To find which of 9 films with (0001) faces reaches a surface energy of 2.41 J/m² within 0.05 J/m², the surface energy is calculated for one candidate after another with SevenNet-0+D3(BJ) in SevenNet 0.13.0.

Candidates and their mean nearest-neighbour distance, from prior calculations:

| candidate | crystal structure | film | mean nearest-neighbour distance (Å) |
|---|---|---|---|
| SiO2(0001) | P3_221 | 7.3 Å | 1.59 |
| Ga2O3(0001) | R-3c | 6.7 Å | 1.88 |
| Gd2O3(0001) | P-3m1 | 17.5 Å | 2.31 |
| In2O3(0001) | R-3c | 14.5 Å | 2.11 |
| GeO2(0001) | P3_221 | 5.7 Å | 1.71 |
| Si3N4(0001) | P6_3/m | 4.4 Å | 1.68 |
| GaInO3(0001) | R-3 | 4.7 Å | 2.01 |
| SnO2(0001) | P3_221 | 10.4 Å | 1.96 |
| Al2O3(0001) | R-3c | 10.8 Å | 1.81 |

The choice follows a trend seen in earlier results for films with (0001) faces: where the mean nearest-neighbour distance is larger, the surface energy is mostly lower.

The first candidate is In2O3(0001), with a calculated surface energy of 1.28 J/m². To bring the value up, GeO2(0001) is taken next, with a smaller mean nearest-neighbour distance of 1.71 Å. It gives 1.76 J/m². Since the value is below the target, a candidate with a smaller mean nearest-neighbour distance follows: SiO2(0001), at 1.59 Å. Result: 2.43 J/m². This is the crystal that was looked for, after three runs.